We search 11 crystals that contain calcium for a mean nearest-neighbour distance of 2.46 Å, allowing a deviation of 0.04 Å. The calculations, one candidate at a time, use PBE in CP2K. To guide the choice, the table below lists the mean atomic mass of each candidate, which is already known.

```
candidate           mean atomic mass (u)
BaCaZn2Ge2 (P-6m2)                 75.57
CaOsS3 (I4/mcm)                    65.30
CaTiO3 (Amm2)                      27.19
CaFe2As2 (I4/mmm)                  60.32
CaScGaN2 (R3m)                     36.55
Ca2SbBr (P-6m2)                    70.45
SrCaCd2 (Heusler)                  88.13
Ca2SnPbO6 (C2/m)                   50.21
SrCaF4 (P4/mmm)                    33.95
CaHf2PbO6 (P4/mmm)                 70.03
CaGeCS (Pmm2)                      39.19
```

Among crystals that contain calcium, earlier results show that the mean nearest-neighbour distance is mostly larger when the mean atomic mass is higher, which gives us a sensible order in which to test the candidates. As a first candidate we take Ca2SbBr, which gives 3.08 Å. Too high. A crystal with a lower mean atomic mass should bring us closer, so we try CaGeCS with 39.19 u, which gives 2.22 Å. From the last two results, a linear estimate gives a mean atomic mass of roughly 47.91 u. Among the candidates left, Ca2SnPbO6 is nearest with 50.21 u. The result is 2.17 Å. The result for Ca2SnPbO6 moved away from the target, against the rule of thumb, so the mean atomic mass is not all that counts. We continue the search. Since we are below the target, the next candidate should have a higher mean atomic mass. We choose CaOsS3, whose mean atomic mass is 65.30 u, and get 2.51 Å. A straight line through the last two results puts the target at a mean atomic mass of about 63.08 u. Of the candidates left, CaFe2As2 is closest, at 60.32 u. It gives 2.49 Å. This matches the target of 2.46 Å, so the search stops after five runs.